Which of these 14 films with (001) faces that contain cobalt has a net spin moment per atom of 1.83 μB, within 0.07 μB? We find out by calculating one candidate after another with PBE in GPAW.

Here is the mean nearest-neighbour distance of each candidate, known from earlier calculations:

```
candidate        crystal structure                     film  mean nearest-neighbour distance (Å)
MnFe2CoNi2(001)               P2/m                    6.1 Å                                2.442
Co2Pd3(001)                      –  10 Å, Co at the surface                                2.595
Co2Ir(001)                    C2/c                    4.2 Å                                2.490
CoGe(001)                    P2_13                    9.3 Å                                2.366
CoCu2(001)                  I4/mmm                    5.6 Å                                2.497
FeCo4(001)                    Immm                   18.9 Å                                2.449
Fe2CoNi(001)                  Cmcm                    4.1 Å                                2.380
Co5Ni2(001)                      –  12 Å, Ni at the surface                                2.460
Fe3Co2(001)                      –   7 Å, Co at the surface                                2.417
Co5Cu2(001)                      –  12 Å, Cu at the surface                                2.483
Co(001)                        fcc                    8.8 Å                                2.458
Fe2Co5(001)                      –  12 Å, Fe at the surface                                2.481
Co4Ir(001)                    C2/m                    5.4 Å                                2.463
Fe5Co2(001)                      –  10 Å, Co at the surface                                2.419
```

The choice is guided by earlier results for films with (001) faces that contain cobalt, in which a larger mean nearest-neighbour distance mostly meant a smaller net spin moment per atom. Co4Ir(001) first. Its net spin moment per atom is 1.53 μB. Below target. Next is MnFe2CoNi2(001), with a smaller mean nearest-neighbour distance of 2.442 Å. Result: 2.05 μB. Join the last two results with a straight line and the target falls at a mean nearest-neighbour distance near 2.451 Å. We take FeCo4(001), with 2.449 Å, and get 1.85 μB. So this is the crystal we were looking for.